**A screen of crystals that contain titanium for a desired formation energy**

This section seeks, among 14 crystals that contain titanium, a crystal whose formation energy equals -1.99 eV/atom to within 0.09 eV/atom, with each candidate calculated in turn using LDA as implemented in CP2K.

The table below lists the candidates together with their mean atomic mass, which is already known.

| candidate | mean atomic mass (u) |
|---|---|
| TiMoTeSe2S (Pm) | 76.9 |
| TiSnS4 (Imma) | 49.1 |
| TiSnC2 (R-3m) | 47.6 |
| KTiPBr (R3m) | 49.5 |
| Zr3Ti3In2C2 (P-4m2) | 67.1 |
| Zr3TiN4O2 (Amm2) | 41.0 |
| Mg2TiSnO6 (R3) | 31.1 |
| MgTiB2O6 (R-3) | 19.0 |
| TiSi (Pnma) | 38.0 |
| ZrTiAl6 (I4mm) | 37.6 |
| TiP (WC type) | 39.4 |
| TiGe2O6 (C222) | 32.1 |
| TiCd2SnO6 (R3) | 48.7 |
| TiCoAs (half-Heusler) | 60.6 |

Earlier results for crystals that contain titanium show that those with a higher mean atomic mass mostly have a higher formation energy, and this trend guides the choice of candidates.

The search opens with Zr3Ti3In2C2, for which the formation energy comes to -0.59 eV/atom.

With the value too high, the next choice is TiCd2SnO6, which has a lower mean atomic mass of 48.7 u and gives -2.05 eV/atom.

This crystal thus meets the target of -1.99 eV/atom, which concludes the search.